We search 12 crystals of space group R32 for a longitudinal speed of sound of 3.7 km/s, allowing a tolerance of 0.2 km/s. Each candidate is treated individually with SevenNet 0.13.0 at the SevenNet-0 level.

The volume per atom of each candidate, known from earlier calculations, is listed below.

\begin{tabular}{lr}
\hline
candidate & volume per atom (Å³) \\
\hline
YTlO3 & 15.044 \\
Na3LiTa4O12 & 11.937 \\
ScGaO3 & 11.002 \\
Nb3Pt2Mo3 & 16.704 \\
Ba3Cu3SiGe2 & 26.588 \\
WTeO6 & 12.816 \\
ZnSnO3 & 11.898 \\
Co2Ru3Mo3 & 13.847 \\
AlIn3O6 & 12.060 \\
ScAlO3 & 10.304 \\
Zr3Nb3Hg2 & 20.413 \\
RbZn2BBr2O3 & 24.616 \\
\hline
\end{tabular}

Earlier results for crystals of space group R32 show that those with a larger volume per atom mostly have a lower longitudinal speed of sound. This tendency guides the choice of candidates. The first candidate is ScAlO3, with a calculated longitudinal speed of sound of 9.0 km/s. The value lies above the target. The next candidate, RbZn2BBr2O3, has a larger volume per atom of 24.616 Å³ and gives 3.6 km/s. Accordingly, this is the crystal in question, and the search ends here.